SiSnPb2Sb4 (I-4): lattice parameter a against pressure

Aim: find the pressure at which SiSnPb2Sb4 (I-4) has a lattice parameter a of 8.11 Å, within 0.01 Å, using TM in VASP 6.6.1. Runs are possible only at 0, 1.5, 3 and 4.5 GPa.

A first run at 0 GPa yields 8.23 Å.

Because pressure usually shortens the lattice parameters, a value that is too high points to 3 GPa as the next setting. It gives 8.12 Å.

The target, 8.11 Å, is reached within tolerance, so the search ends here after two runs.